**Which thickness of a film with (100) faces gives SiGeN2O (P2_1) the right electron affinity**

Here we're looking for the thickness of a film with (100) faces that gives SiGeN2O (P2_1) an electron affinity of 4.34 eV, within 0.02 eV. The calculations are done with PBE in VASP. We can only run it at 4.8, 9.7, 14.5 and 19.3 Å, so those are the settings to pick from.

We start at 19.3 Å and get 3.96 eV. Too low on the first try, and that was at the end of the range, so there is nothing further in that direction. We go to 9.7 Å, which comes out at 4.09 eV.

We're getting closer, but we need to go further. At 4.8 Å we get 4.34 eV. This result meets the target within the tolerance, and with three runs made, we're finished.

The table below lists every run described so far, in the order it was made.

| thickness (Å) | electron affinity (eV) |
|---|---|
| 19.3 | 3.96 |
| 9.7 | 4.09 |
| 4.8 | 4.34 |